We search 11 crystals of space group Pnnm for one with a density of 16.3 g/cm³ to within 0.2 g/cm³, computing each candidate in turn with PBE in the unnamed code. The following table gives the known mean atomic mass of every candidate.

```
candidate  mean atomic mass (u)
Mg2Cl                        28
Fe2F                         44
InS                          73
Pd2S                         82
Sn2F                         85
Sr2I                        101
Pd2Br                        98
Y2W                         121
Si2B                         22
Si2Se                        45
BeRe2                       127
```

The choice of the next candidate follows a trend seen in earlier results for crystals of space group Pnnm: a higher mean atomic mass mostly accompanies a higher density.

First, Si2Se is calculated, yielding 3.9 g/cm³. The value is too low. Next comes Y2W, with a higher mean atomic mass of 121 u, giving 7.1 g/cm³. This is too low, so a crystal with a higher mean atomic mass follows: BeRe2, with 127 u. It gives 16.3 g/cm³. With the target of 16.3 g/cm³ met, this crystal is the one sought, found after three runs.